Using HSE12 in the unnamed plane-wave code, we searched for the biaxial strain in the (100) plane at which the density of TiPd (Pmma) equalled 8.46 g/cm³ within 0.01 g/cm³. Calculations were limited to the settings -1.2, 0, +1.2 and +2.4 %.

At 0 %, the first calculation gave 8.37 g/cm³.

The result so far was too low. Since stretching a crystal usually lowers its density, the next run used -1.2 %, which gave 8.45 g/cm³.

With the result inside the tolerance around the target of 8.46 g/cm³, the search finished after two runs.